## Adjustment of biaxial strain in the (0001) plane to reach the required minimum direct gap of WMoTe3Se (P3m1)

This memo records a search for the biaxial strain in the (0001) plane at which WMoTe3Se (P3m1) has a minimum direct gap of 0.445 eV, within 0.010 eV, using rev-vdW-DF2 in CP2K. Only the settings -1.2, 0, +1.2 and +2.4 % can be run.

A first calculation at 0 % returns 0.548 eV. With the value too high and no direction yet known, the next setting is +1.2 %. Result: 0.449 eV. This is within tolerance of the target, and the search ends.